The question here is which pressure brings the density of RuO2 (rutile) to 7.17 g/cm³, with a tolerance of 0.01 g/cm³. The runs were done with WC in SIESTA 5.4.2. We can run the calculations at 0, 3, 6 and 9 GPa, and at no other settings.

At 0 GPa, the first result is 7.09 g/cm³. The value so far is too low. Since pressure raises the density, the next run uses 3 GPa, which gives 7.17 g/cm³. This meets the target of 7.17 g/cm³ within the tolerance, so no further runs are needed. In total the search took two runs.